### Matching a target formation energy within a set of crystals that contain silicon

Search among 9 crystals that contain silicon for a formation energy of -0.56 eV/atom, within 0.10 eV/atom. Method: LDA in VASP, one candidate per run. The table below lists the volume per atom of every candidate, taken from earlier calculations.

```
candidate  structure  volume per atom (Å³)
SiGe              Pm                21.101
Si2SnPbO8       Pmmm                10.162
SiO2          P3_221                12.320
TiNbSi4         Amm2                14.068
W2SiGe          Cmmm                14.641
Zn2SiGeN4         Pc                10.536
Hf3SiO8         Immm                10.944
SiS2        P6_3/mmc                17.074
NbWSi2Ge2       Amm2                14.528
```

Earlier results for crystals that contain silicon show that those with a larger volume per atom mostly have a higher formation energy. This guides the choice of candidates.

The first candidate is W2SiGe, with a formation energy of 0.28 eV/atom. Above target. SiO2, whose volume per atom is smaller at 12.320 Å³, gives -3.15 eV/atom. By a linear estimate from the last two results, the target lies at about 14.073 Å³ in volume per atom. Next is TiNbSi4 (14.068 Å³): -0.58 eV/atom. With a target of -0.56 eV/atom, this crystal meets the criterion, and no further crystals are needed.